# Ba2TiSnO6 (Fm-3m): the biaxial strain in the (001) plane for a given band gap

At which biaxial strain in the (001) plane does the band gap of Ba2TiSnO6 (Fm-3m) reach 2.762 eV, within 0.020 eV? Calculations with PBE in VASP 6.6.1 answer this. Runs are possible only at -2, -1, 0, +1 and +2 %.

The first run, at 0 %, gives 2.672 eV. The value is below the target. With one point the direction is unknown. A second run at +1 % gives 2.548 eV. The linear estimate from the last two runs is about -0.7 %. The next run uses the nearest available setting, -1 %, and gives 2.766 eV. This meets the target of 2.762 eV. The search took three runs.